Which share of Sn replaced by Pb gives Si3Ge8Sn3 (Cm) a density of 4.620 g/cm³ within 0.050 g/cm³? Calculations with PBE in SIESTA 5.4.2 answer this. Only 0, 33.3, 66.7 and 100 % can be used as settings for the runs.

A first calculation at 100 % returns 5.635 g/cm³. Too high a value from the first run, made at the outermost setting, leaves one side to search. Running 66.7 % next yields 5.309 g/cm³.

The change was in the right direction but too small, so the next run is at 33.3 %. It gives 4.989 g/cm³. The last step did not go far enough. Continuing in the same direction to 0 % yields 4.653 g/cm³. The tolerance is met, and the search concludes.